The question is which of 12 crystals of four elements has a minimum direct gap of 2.0 eV, within 0.1 eV. The minimum direct gap is calculated with PBEsol in SIESTA, one candidate at a time. Previous calculations provide the formation energy for all candidates, as follows:

| candidate | structure | formation energy (eV/atom) |
|---|---|---|
| Zn2CdHg2S5 | Imm2 | -0.572 |
| SnPb3Te2Se2 | C2/m | -0.465 |
| YScInN3 | P3m1 | -1.472 |
| Cs2InCuCl6 | P-3m1 | -1.573 |
| LaLuSc2O6 | P-3m1 | -3.634 |
| ScInAu2S4 | P222_1 | -0.641 |
| BaAlGeH | P3m1 | -0.651 |
| Sr2TaAlO6 | R-3 | -3.322 |
| LaGaAu2O4 | C2/m | -1.624 |
| Li6NbAsO8 | P2 | -2.205 |
| Ba2WPbO6 | I4/m | -2.497 |
| Li16Sb2N8O | R-3 | -0.733 |

Earlier results for crystals of four elements show that those with a higher formation energy mostly have a smaller minimum direct gap. I used this to choose the candidates. For BaAlGeH, the first candidate, the result is 1.2 eV. Since the value is too low, the next choice is YScInN3, whose formation energy is lower at -1.472 eV/atom. The result is 2.0 eV. This is the crystal I was looking for, so the search ends here.